Sought is the biaxial strain in the (001) plane at which MgInNi2 (Heusler) has a volume per atom of 14.087 Å³ (within 0.010 Å³). Calculations with AM05 in VASP are used for this. The runs are restricted to -1.5, -0.75, 0, +0.75 and +1.5 %.

The search is started at 0 %, where 14.180 Å³ results.

It is known that stretching a crystal usually gives it more volume. With the current value too high, the search was therefore moved to −1.5 %, which gave 14.093 Å³.

The target of 14.087 Å³ is reached within the tolerance. No further settings were tried.